In this exercise, the thickness of a film with (10-10) faces is varied until the band gap of ZnS (wurtzite) lies within 0.01 eV of 2.27 eV. The band gap is calculated with LDA in Quantum ESPRESSO 7.5. Runs can only be set up at the following settings: 6.5, 9.7, 13 and 16.2 Å.

The search begins at 13 Å, which gives 2.23 eV.

This is too low, and a single run does not show which way to go, so a second run is made at 9.7 Å. It gives 2.27 eV.

Since this is within the tolerance, no further runs are needed. In total the search took two runs.